This search targets a volume per atom of 13.137 Å³, within 0.030 Å³, for Ru (hcp). The variable is the biaxial strain in the (0001) plane, and PBE calculations in VASP 6.6.1 supply each value. Runs are available at -3, -2, -1 and 0 % and at no other settings.

We begin at 0 % and obtain 13.755 Å³. The search now has a value that is too high. Because stretching a crystal usually gives it more volume, it turns to −1 %, and this run produces 13.555 Å³. Drawing a straight line through the two latest results puts the target near −3.1 %. At −3 %, the closest setting on offer, the result is 13.148 Å³. The value now falls within the tolerance, which ends the search after three runs.